At which strain along [001] under uniaxial stress does KLaSn2O6 (P4/mmm) attain a minimum direct gap of 1.79 eV, within 0.02 eV? PBEsol calculations in VASP address this. The accessible settings are limited to -3, -1.5, 0, +1.5 and +3 %.

We start at 0 % and obtain 2.01 eV. This is too high, and one run does not indicate the direction, so a second run at -1.5 % follows. It gives 2.14 eV. A straight line through the last two runs reaches the target near +2.5 %. The nearest available setting, +3 %, gives 1.78 eV. The result agrees with the target of 1.79 eV within the tolerance, and the search is complete.